## Screening crystals of space group R3m that contain nitrogen by effective electron mass

The search covers 8 crystals of space group R3m that contain nitrogen. Target: an effective electron mass of 0.251 mₑ, within 0.009 mₑ. Each candidate is calculated in turn, with r2SCAN+rVV10 in the unnamed code. The table lists the minimum direct gap for each candidate. The values come from earlier calculations.

| candidate | minimum direct gap (eV) |
|---|---|
| Sc3AlGaN5 | 1.93 |
| ZnSiN2 | 1.15 |
| YSc3AlN5 | 1.47 |
| Y2ScGaN4 | 1.76 |
| Lu3GaInN5 | 2.01 |
| Y3GaInN5 | 1.94 |
| Sc3AlInN5 | 2.04 |
| BN | 5.32 |

Among crystals of space group R3m that contain nitrogen, a larger minimum direct gap mostly goes with a larger effective electron mass. Earlier results show this. The choice of candidate follows it.

First up: BN, with a calculated effective electron mass of 0.492 mₑ.

Too high. Sc3AlInN5, with a smaller minimum direct gap of 2.04 eV, comes next. It yields 0.494 mₑ.

Against expectation, Sc3AlInN5 moved the result away from the target. The minimum direct gap does not explain everything. With the value too high, the next choice is ZnSiN2, which has a smaller minimum direct gap of 1.15 eV and gives 0.253 mₑ.

This crystal fits the requirement. No further candidates are needed.